# In search of the right pressure: the lattice parameter c of InSb (P4/mmm)

At which pressure does the lattice parameter c of InSb (P4/mmm) come to 5.9392 Å, within 0.0020 Å? I tried to answer this with PBEsol calculations in GPAW. I could only run the calculations at 0, 0.5, 1 and 1.5 GPa, so the answer has to come from those settings.

At 0.5 GPa, the result is 5.9547 Å. So far the value was too high. It is well established that pressure usually shortens the lattice parameters, so the next setting to try was 1 GPa, and it gave 5.9392 Å. This falls within the tolerance, and I stopped there.